The task is to find, among 12 crystals that contain cobalt, one with a shear modulus of 53.2 GPa ± 0.6 GPa. Candidates are calculated one after another with EAM in LAMMPS 22 Jul 2025.

Earlier calculations give the volume per atom for every candidate, as the following table shows.

```
candidate,volume per atom (Å³)
CoCu2Ag (Cmmm),13.30
FeCo2Ni5 (Pm),11.03
Fe2Co3Ni3 (Fmmm),11.18
FeCoNiPd (P4mm),12.15
Co6CuPd (Pmm2),11.73
Ti2TaCo8Mo (P3m1),13.03
CoAg (WC type),14.28
AlCoNiPt (Pmmm),12.99
Fe2CoNi4Pd (Pmma),11.71
CoCu3 (P6_3/mmc),11.75
CoNiCu2 (P3m1),11.52
Co2NiPt (Amm2),11.63
```

Earlier results for crystals that contain cobalt show that those with a larger volume per atom mostly have a lower shear modulus. This guides the choice of the next candidate.

Co6CuPd is calculated first, and its shear modulus is 56.0 GPa. Since the value is too high, the next crystal should have a larger volume per atom. The choice is FeCoNiPd, at 12.15 Å³, and it yields 47.2 GPa. The straight line through the two latest results reaches the target at a volume per atom near 11.86 Å³, so CoCu3, at 11.75 Å³ the nearest remaining choice, is calculated next. It gives 53.3 GPa. With this the search is complete. This crystal meets the target of 53.2 GPa within the tolerance.